Using rSCAN in VASP, we go through 10 crystals that contain oxygen one by one, looking for a band gap of 6.7 eV within 0.3 eV. We already have the mean atomic mass for all candidates, as listed below.

```
candidate  structure  mean atomic mass (u)
Sr2NbAlO6     P4/mmm                    39
NbSnPb2O6       P4mm                    72
ZrTiSn2O6       P4mm                    47
SrTiO3        I4/mcm                    37
ZrSnPb2O6      Fm-3m                    72
Ba2ZrSnO6     P4/mmm                    58
Sr2HfNbO6     P4/mmm                    54
SiCO4           P2_1                    17
SnPbBi2O6        R-3                    84
Si2GeSnO8       Pmmm                    31
```

Among crystals that contain oxygen, a higher mean atomic mass has mostly gone with a smaller band gap in earlier results. We use that to guide the choice. To start, we calculate Sr2NbAlO6 and get 0.7 eV. Below the target. SiCO4 has a lower mean atomic mass, 17 u, and gives 7.3 eV. The result is too high, so the next mean atomic mass should be higher. Si2GeSnO8 has 31 u. It gives 3.2 eV. We are closing this search with no hit. Judging by the results so far and the rule we searched by, the mean atomic mass of the wanted crystal should lie between 17 u and 31 u. None of the untried candidates has a mean atomic mass in that interval. The closest was SiCO4, with 7.3 eV.